# Searching crystals of space group P4/mmm that contain oxygen for a chosen band gap

The search ran over 10 crystals of space group P4/mmm that contain oxygen, looking for a band gap of 1.7 eV within 0.1 eV. Candidates were calculated one after another with revTPSS in VASP. The table below gave the formation energy for every candidate, taken from earlier calculations.

| candidate | formation energy (eV/atom) |
|---|---|
| TaAlPb2O6 | -2.2334 |
| Sr2ZrTiO6 | -3.2278 |
| KLaZr2O6 | -3.2250 |
| KLaHf2O6 | -3.3143 |
| Mg2TaAlO6 | -2.5082 |
| Ba2TaAlO6 | -3.0239 |
| KLaSn2O6 | -2.1780 |
| KLaTi2O6 | -3.0949 |
| Mg2ZrTiO6 | -2.5007 |
| ZrTiPb2O6 | -2.3807 |

Earlier results for crystals of space group P4/mmm that contain oxygen showed that those with a higher formation energy mostly had a smaller band gap. We used that to guide the choice.

We picked KLaZr2O6 to start with, and it came out at 3.1 eV. That was too high, so the next crystal had a higher formation energy. It was Mg2TaAlO6, with -2.5082 eV/atom, and it gave 1.8 eV. So this was the crystal we had been looking for.